# Finding a crystal with a given density among crystals that contain silicon

The question is which of 9 crystals that contain silicon has a density of 5.795 g/cm³, within 0.200 g/cm³. It is answered by calculating the density of the candidates one by one, with PBE in CP2K. For all candidates, the mean atomic mass is known in advance. It is given in the table below.

```
candidate,structure,mean atomic mass (u)
HfTaSiGe,Pmn2_1,115.0
CoSi2,Cmce,38.4
YTaSi2,Pmc2_1,81.5
Si2GeN4,P2_1/m,26.4
Pd2PtIrSi4,Pm,89.1
Hf5SiN8,I-4,73.8
TaSiGe,I4mm,93.9
Ta3SiC4,P-43m,77.4
TaSiGe,Cm,93.9
```

In earlier results for crystals that contain silicon, crystals with a higher mean atomic mass mostly showed a higher density. Candidates are therefore picked with this trend in mind. The calculation is first made for TaSiGe (Cm), giving 9.939 g/cm³. A lower mean atomic mass should bring the value down, so CoSi2 is chosen, with 38.4 u. Its result is 5.093 g/cm³. A higher mean atomic mass should bring the value up, so Ta3SiC4 is chosen, with 77.4 u. Its result is 9.763 g/cm³. The result lies above the target. For this reason Hf5SiN8 is taken next, as its mean atomic mass is lower (73.8 u). A value of 9.430 g/cm³ is obtained. The search ends without a match. From the results obtained so far and the rule used to guide the search, the wanted crystal is expected to have a mean atomic mass between 38.4 u and 73.8 u, but none of the untried candidates falls in that range. The closest result, 5.093 g/cm³, was obtained for CoSi2.